**Crystals of two elements screened for a given volume per atom**

Among 11 crystals of two elements, one with a volume per atom of 10.99 Å³, within 0.70 Å³, was sought. Each candidate was calculated in turn with optB86b-vdW in VASP.

For all candidates the mean atomic mass was known in advance:

```
candidate            mean atomic mass (u)
Mn2P (I4/mcm)                        46.9
LuIn3 (Cu3Au type)                  129.9
TaTe4 (P4/mcc)                      138.3
CuIr (P4/mmm)                       127.9
AlPd (P2_13)                         66.7
ZrTe (zinc blende)                  109.4
Ru2P (antifluorite)                  77.7
Co2Ni (P4/nmm)                       58.9
CoAg (WC type)                       83.4
SnS2 (P6_3mc)                        60.9
Ge7Sn (P3m1)                         78.4
```

Among crystals of two elements, earlier results had shown that the volume per atom was mostly larger where the mean atomic mass was higher. The candidates were picked with this in mind.

The first candidate was ZrTe, with a volume per atom of 33.90 Å³.

The value was above the target. A lower mean atomic mass was needed, and Mn2P, at 46.9 u, gave 10.74 Å³.

The crystal sought had been found, after two runs.